## Finding the strain along [110] under uniaxial stress at which Zr3HfO8 (P-4m2) reaches a target density

At which strain along [110] under uniaxial stress the density of Zr3HfO8 (P-4m2) comes to 7.08 g/cm³, within 0.01 g/cm³, is settled here by calculations with r2SCAN in VASP 6.6.1. Only the settings 0, +0.8, +1.6 and +2.4 % were available for the runs.

Starting at 0 %, the calculation gives 7.16 g/cm³.

It is known that stretching a crystal usually lowers its density. With the present value too high, the next run therefore uses +1.6 %, which yields 7.09 g/cm³. This is within the tolerance, so the search ends here.